For Ta9Co2S6 (P-62m), what biaxial strain in the (0001) plane gives a volume per atom of 18.015 Å³ within 0.020 Å³? Calculations with SevenNet-0, done in SevenNet, will tell us. The calculations can only be run at the following settings: -1.5, -0.75, 0, +0.75 and +1.5 %.

We begin at 0 % and obtain 18.060 Å³.

The result so far is too high. Since stretching a crystal usually gives it more volume, the next setting should lie on the side that corrects this, so we ran -1.5 %, which gave 17.892 Å³.

A linear estimate from the last two runs puts the target at roughly -0.40 %. The nearest setting available is -0.75 %, and the run there yields 17.977 Å³.

Here the search stops without success. Settings -0.75 % and 0 % sit next to each other, and their results fall on either side of 18.015 Å³, but neither is close enough. The nearer one is -0.75 %, which gave 17.977 Å³. Drawing a straight line between the two results puts the target at roughly -0.41 %.

For reference, all of these runs are collected in the following table, in the order they were carried out.

```
strain (%)  volume per atom (Å³)
0                         18.060
-1.5                      17.892
-0.75                     17.977
```